Screening of crystals that contain lead for a target density

Among 9 crystals that contain lead, a crystal with a density of 7.6 g/cm³ (tolerance 0.1 g/cm³) was sought. Each candidate was calculated in turn with BLYP+D3(BJ) in VASP 6.6.1. For all candidates, the mean atomic mass was available beforehand, as listed below.

```
candidate    structure  mean atomic mass (u)
PbTe         CsCl type                167.40
PbS             P6_3mc                119.63
PbS               Cmcm                119.63
PbS            WC type                119.63
Au2Pb      cubic Laves                200.38
PbSe         CsCl type                143.09
PbS                R3m                119.63
PbSe         rock salt                143.09
PbF2          fluorite                 81.73
```

Earlier results for crystals that contain lead showed that those with a higher mean atomic mass mostly had a higher density. This trend was used to choose the next candidate.

1. The search started with Au2Pb, which gave 15.3 g/cm³.
2. With the result too high, the search moved to a lower mean atomic mass: PbF2 (81.73 u), which gave 7.6 g/cm³.

This crystal satisfied the criterion, and the search was closed.